# Finding the biaxial strain in the (001) plane at which ZnHgI4 (P-4m2) attains a chosen volume per atom

I sought the biaxial strain in the (001) plane at which the volume per atom of ZnHgI4 (P-4m2) reaches 38.26 Å³ within 0.06 Å³, using PET-OMat-S+D3(BJ) calculations in UPET. Calculations can be carried out only at the following settings: -2.4, -1.2, 0, +1.2 and +2.4 %.

The initial calculation at -2.4 % resulted in 37.08 Å³. Given that stretching a crystal usually gives it more volume, and that the value so far was too low, the appropriate next setting was -1.2 %. At this setting I found 37.47 Å³. From a linear estimate through the last two points, the target should lie at roughly +1.2 %. I chose +1.2 % as the nearest available setting, which gave 38.07 Å³. The last two runs, joined by a straight line, point to about +2.0 %. At +2.4 %, the closest available setting, I obtained 38.23 Å³. The result agrees with the target within the tolerance, and the search was complete after four runs.

All runs described above are collected below in the order in which they were made.

```
strain (%)  volume per atom (Å³)
-2.4                       37.08
-1.2                       37.47
1.2                        38.07
2.4                        38.23
```